This example asks at which pressure the lattice parameter c of Ta3NbO10 (Pm) equals 12.739 Å, to within 0.020 Å. We answer it by calculations in SevenNet with SevenNet-l3i5+D3(BJ). Calculations are available only at the following settings: 0, 5, 10, 15 and 20 GPa.

At 0 GPa, the first calculation gives 13.090 Å. The value so far is too high. Since pressure usually shortens the lattice parameters, the next setting should lie on the side this indicates, so we try 10 GPa. It gives 12.916 Å. A linear estimate from the last two runs puts the target at about 20.2 GPa. The nearest setting we can use is 20 GPa, and it gives 12.751 Å. This meets the target. At 20 GPa the value is 12.751 Å, and the search took three runs.